## Finding a crystal with a chosen transverse speed of sound among crystals of space group Immm

The task is to find, among 14 crystals of space group Immm, a crystal whose transverse speed of sound is 2.465 km/s within 0.100 km/s. The calculations use PET-OMat-S in UPET. They are done one candidate at a time.

For each candidate, earlier calculations provide the volume per atom. These values are collected below.

```
candidate,volume per atom (Å³)
VNi2,11.416
CdPb2Se3,27.922
Ni4PtSi10,13.942
V2MoSnO8,11.291
HfV3O8,10.923
TiVGe2,15.372
TaFe2B4,8.584
Ni2W3,14.114
Zr4NbN5,11.898
Cu3BrCl2,17.582
W2MoSi6,13.646
Hf3CN2,11.970
CoNi4Si10,13.144
ScTiB4,9.269
```

We know something from earlier results. In crystals of space group Immm, the transverse speed of sound is mostly lower when the volume per atom is larger. The search uses this. First candidate: ScTiB4, with a transverse speed of sound of 7.475 km/s. The result is too high. CdPb2Se3 has a larger volume per atom, namely 27.922 Å³. It comes out at 1.633 km/s. The last result is too low. So the next candidate has a smaller volume per atom: TiVGe2, at 15.372 Å³. It gives 2.471 km/s. This is the crystal we wanted. No further candidates are needed.